Among 10 crystals of space group Amm2, we seek one with a band gap of 1.700 eV (within 0.100 eV). Candidates are calculated singly, with r2SCAN in GPAW 26.7.0, until one meets this. For each candidate, the formation energy is already known from previous calculations. These values are collected below.

```
candidate,formation energy (eV/atom)
ZnCd3Te4,-0.5535
K5PS4Cl2,-1.4894
HfTiPb2O6,-2.6316
Y2AlIn3N6,-0.7232
ZrV3CN3,-1.1163
CsGeIBr2,-1.2712
Mg2Cd2TeSeS2,-1.0679
Zr3GeO8,-3.1380
AlGa3Sb4,-0.2478
TaW2MoN4,-0.5312
```

Among crystals of space group Amm2, a higher formation energy has mostly gone together with a smaller band gap in earlier results, and this is used to choose among the candidates.

The search begins with Zr3GeO8, for which the calculation gives 3.280 eV.

That is too high, so the next candidate is a crystal with a higher formation energy: K5PS4Cl2, whose formation energy is −1.4894 eV/atom. It gives 3.230 eV.

The result is above the target. We therefore move to a higher formation energy and take TaW2MoN4 (−0.5312 eV/atom), which gives 0.000 eV.

From the last two results, a straight line suggests a formation energy of about −1.0355 eV/atom. The remaining candidate closest to this is Mg2Cd2TeSeS2 (−1.0679 eV/atom), giving 1.642 eV.

This crystal meets the requirement, and the search is complete.